We search 13 films that contain tin for a crystal with an electron affinity of 5.8 eV, accepting deviations up to 0.1 eV. Each candidate is calculated separately with PBEsol in the unnamed code. Earlier calculations provide the mean nearest-neighbour distance for every candidate, and these values are collected in the table below.

| candidate | crystal structure | film | mean nearest-neighbour distance (Å) |
|---|---|---|---|
| ZnSnSbAs(11-20) | R3m | 4.3 Å | 2.5165 |
| SnSiO4(110) | C222_1 | 10.2 Å | 1.6949 |
| Si3Ge2SnC2(11-20) | P3m1 | 9.0 Å | 2.0843 |
| Mg2SiSnN4(100) | I-4 | 11.8 Å | 1.8680 |
| GeSn3C2(11-20) | P3m1 | 3.7 Å | 2.1682 |
| Be5Sn5Sb4P6(110) | – | 10 Å, Sb at the surface | 2.2781 |
| Ge3Sn3Te3SeS2(010) | Cm | 6.2 Å | 2.5719 |
| CdSnO3(11-20) | R3c | 11.1 Å | 2.0627 |
| BeSnP2(110) | – | 10 Å, P at the surface | 2.2321 |
| Ca2SnO4(100) | Pbam | 11.5 Å | 2.1292 |
| Be5Sn5As4P6(110) | – | 10 Å, As at the surface | 2.2471 |
| BeSnAs2(110) | I-42d | 11.9 Å | 2.3250 |
| ZnSnO3(001) | C2/m | 17.6 Å | 1.9491 |

Since earlier results for films that contain tin show a smaller electron affinity mostly accompanying a larger mean nearest-neighbour distance, this relation serves as a guide in the search.

The search starts with GeSn3C2(11-20), whose electron affinity is calculated to be 4.2 eV.

Since the result lies below the target, we turn to a crystal with a smaller mean nearest-neighbour distance, namely SnSiO4(110) at 1.6949 Å. It gives 5.8 eV.

This crystal thus meets the target within the tolerance, which concludes the search after two runs.